The question is which of these 16 crystals that contain fluorine has a band gap of 5.100 eV, within 0.200 eV. The band gap is calculated with PBE+D3(BJ) in GPAW, one candidate at a time. Every candidate has a known mean atomic mass, shown in the following table.

| candidate | structure | mean atomic mass (u) |
|---|---|---|
| AsP3H16F4 | Cm | 10.8 |
| AsH4F | Cmc2_1 | 16.3 |
| MoAsF | P-6m2 | 63.3 |
| YAgNF | P3m1 | 57.4 |
| OsI2F2 | Cmmm | 96.4 |
| Rb2HgF4 | I4/mmm | 63.9 |
| SiGeN2F2 | Cmmm | 27.8 |
| K4SrSe2F2 | P4/mmm | 48.9 |
| TaPF | P3m1 | 77.0 |
| Na4SrS2F2 | P4/mmm | 31.3 |
| BaPbF4 | P4/nmm | 70.1 |
| KF | rock salt | 29.0 |
| InCuCl2F2 | P4mm | 47.9 |
| Au3F8 | P2_1/c | 67.5 |
| TaAsF8 | Cmmm | 40.8 |
| Ag5I2F3 | Immm | 85.0 |

For crystals that contain fluorine, earlier results link a higher mean atomic mass to a smaller band gap in most cases. This is used to pick the next candidate. I started with InCuCl2F2 and got a band gap of 0.000 eV. To bring the value up, the next candidate has a lower mean atomic mass: AsP3H16F4 (10.8 u). The result is 5.096 eV. That is within the tolerance, so this crystal is the one being looked for.